Among 10 crystals that contain gallium, one with a band gap of 2.65 eV within 0.10 eV is searched for. Each candidate is calculated in turn with GLLB-SC using GPAW. Prior to these calculations, the structures had been relaxed with r2SCAN. The mean atomic mass, already known for each candidate, is listed below.

\begin{tabular}{lr}
\hline
candidate & mean atomic mass (u) \\
\hline
GaP (wurtzite) & 50 \\
GaAlP2 (R3m) & 40 \\
GaCuS2 (I-42d) & 49 \\
Ga6As5P (Cm) & 69 \\
AlGa2In2As5 (Cm) & 77 \\
Ga2InAs3 (Cmc2\_1) & 80 \\
Ga2AsP (Cm) & 61 \\
CaGa2Se4 (I-4) & 71 \\
ScAl2GaO6 (P-3m1) & 26 \\
Sc2GaN3 (I4/mmm) & 34 \\
\hline
\end{tabular}

Among crystals that contain gallium, a higher mean atomic mass has mostly been found together with a smaller band gap in earlier calculations, and the search is guided accordingly.

The search starts with Ga2AsP, for which 1.87 eV is obtained.

Too low. A lower mean atomic mass is chosen next, that of GaP (50 u), which yields 2.25 eV.

From a straight line through the two latest results, a mean atomic mass of about 38 u is expected. Of the remaining crystals, GaAlP2 (40 u) is nearest, giving 2.64 eV.

This matches 2.65 eV within the tolerance, so the search is concluded with this crystal.